A target density of states near the Fermi level among crystals of space group Imma

Which of 10 crystals of space group Imma has a density of states near the Fermi level of 0.946 states/eV per atom, within 0.030 states/eV per atom, is determined by calculating the density of states near the Fermi level for one candidate at a time with r2SCAN in the unnamed code. Before these calculations, the structures were relaxed with PBEsol. The table below lists the known mean atomic mass of each candidate.

```
candidate,mean atomic mass (u)
SrRuS3,57.0
FeCo,57.4
LuCoRh,112.3
MnCoIr,102.0
SrRuO3,47.3
Si2C,22.7
SrRuSe3,85.1
TaCoIr,144.0
CoIrW,145.0
HfMnCo,97.5
```

The choice is guided by earlier results for crystals of space group Imma, in which a higher mean atomic mass mostly came with a higher density of states near the Fermi level.

1. Calculation of the first candidate, SrRuSe3, yields 0.793 states/eV per atom.
2. As the last value lies below the target, MnCoIr, with a higher mean atomic mass of 102.0 u, follows. It yields 0.812 states/eV per atom.
3. A higher mean atomic mass is sought because the last value is too low. The candidate LuCoRh (112.3 u) is taken and gives 0.591 states/eV per atom.
4. For LuCoRh, the result departs from the target, against the expected tendency. This shows that more than the mean atomic mass is involved. The search proceeds. With the result too low, CoIrW is calculated next, as its mean atomic mass of 145.0 u is higher. The value obtained is 0.937 states/eV per atom.

This crystal is therefore the one sought, and the search ends after four runs.